Finding a target band gap among crystals of three elements

Which of 13 crystals of three elements has a band gap of 2.54 eV, within 0.10 eV? We calculate the band gap for one candidate at a time with PBE+D3(BJ) in GPAW. Before these calculations, we relax all crystal structures with PBE. The mean atomic mass of each candidate is already known and appears in the table below.

<table>
<tr><th>candidate</th><th>structure</th><th>mean atomic mass (u)</th></tr>
<tr><td>CuSbS2</td><td>Pnma</td><td>62.36</td></tr>
<tr><td>SrSb2O6</td><td>P-31m</td><td>47.46</td></tr>
<tr><td>Li6Br3N</td><td>I4/m</td><td>29.54</td></tr>
<tr><td>GaIn3O6</td><td>Cm</td><td>51.02</td></tr>
<tr><td>AlIn5N6</td><td>P3m1</td><td>57.09</td></tr>
<tr><td>Ga2SbAs</td><td>Pmm2</td><td>84.03</td></tr>
<tr><td>NaNO3</td><td>R-3c</td><td>17.00</td></tr>
<tr><td>Al2GaN3</td><td>Immm</td><td>27.62</td></tr>
<tr><td>AgSe3N</td><td>R3c</td><td>71.76</td></tr>
<tr><td>MgGeO3</td><td>C2/c</td><td>28.99</td></tr>
<tr><td>SnSiO4</td><td>P-3m1</td><td>35.13</td></tr>
<tr><td>LiBeP</td><td>P4/nmm</td><td>15.64</td></tr>
<tr><td>Ga2AsN</td><td>R3m</td><td>57.09</td></tr>
</table>

The choice follows a trend in earlier results for crystals of three elements: where the mean atomic mass is higher, the band gap is mostly smaller.

First, we calculate Li6Br3N and obtain 2.19 eV.

This is too low, so the next candidate has a lower mean atomic mass: MgGeO3, at 28.99 u. It gives 2.56 eV.

This crystal matches the target of 2.54 eV, so no further candidate is needed.